# Finding a crystal with a wanted mean nearest-neighbour distance among crystals of space group Pmm2

Among 12 crystals of space group Pmm2, which has a mean nearest-neighbour distance of 1.9002 Å? We accept a deviation of 0.0300 Å. The mean nearest-neighbour distance comes from PBEsol calculations in VASP, one candidate at a time. The candidates and their known mean atomic mass are as follows.

```
candidate      mean atomic mass (u)
ZrHfNb2N4                        64
AlGaIn2Bi2As2                   112
NbCo2Ru                          78
Nb2O5                            38
NiPtW2                          155
CrMoO6                           30
AlGaIn2As3P                      73
Ba2TaBiO6                        76
TaCo5CuRu                        80
TaWMo4P6                         78
La2Al3Pb                         94
Hf3SiO8                          58
```

Earlier results on crystals of space group Pmm2 show mean atomic mass and mean nearest-neighbour distance rising together in most cases. So a higher mean atomic mass points to a larger mean nearest-neighbour distance.

We start with CrMoO6, which gives 1.7206 Å. That is too low. So we take a crystal with a higher mean atomic mass: Nb2O5, at 38 u. It gives 1.9166 Å. That matches the target of 1.9002 Å. The search ends here.